**Volume per atom of CdSe (zinc blende) as a function of isotropic strain**

This entry determines the isotropic strain at which the volume per atom of CdSe (zinc blende) reaches 29.89 Å³, within 0.08 Å³, using r2SCAN calculations in the unnamed plane-wave code. The data cover the settings -0.59, 0, +0.56 and +1.24 % and no others.

Starting at 0 % yields 28.84 Å³. So far the result is too low, and a stretched lattice has more volume per atom. The search therefore moves to +0.56 %, which gives 29.33 Å³.

Drawing a straight line through the two latest results puts the target near +1.20 %. At +1.24 %, the nearest setting, the result is 29.93 Å³. Here the result is close enough to 29.89 Å³ to fall within the tolerance, which ends the search.